Finding the biaxial strain in the (100) plane that gives Fe3Co3Pb2C2 (Pmmm) the wanted volume per atom

We looked for the biaxial strain in the (100) plane at which the volume per atom of Fe3Co3Pb2C2 (Pmmm) comes to 12.23 Å³, give or take 0.01 Å³. All runs were done with SevenNet-0 in SevenNet. The available runs cover 0, +0.5, +1 and +1.5 %, and nothing in between or beyond.

A first calculation at 0 % comes out at 12.05 Å³.

So far the result is too low. We know that stretching a crystal usually gives it more volume, so the search moves to +1 %. That run gives 12.17 Å³.

From the last two runs, a linear estimate gives roughly +1.50 %. The next run is at +1.5 %, the nearest available, and gives 12.23 Å³.

That result is within the tolerance, which ends the search.